# Determination of the pressure at which Sr (fcc) attains a specified Grüneisen parameter

A value of the pressure is sought for which Sr (fcc) has a Grüneisen parameter of 0.92, within 0.01. The Grüneisen parameter is calculated with PBEsol using Quantum ESPRESSO. The available settings are restricted to 0, 0.5, 1 and 1.5 GPa.

The initial run is carried out at 0 GPa and gives 1.06.

The first run was made at an extreme of the available settings, and the value obtained was too high. Only the settings on one side therefore remain, and 0.5 GPa is taken next. It gives 0.99.

The last two runs, joined by a straight line, put the target at roughly 1.00 GPa. The run is made at 1 GPa, the nearest available setting, and gives 0.93.

The tolerance is met, and no further runs are needed. In all, three runs were made.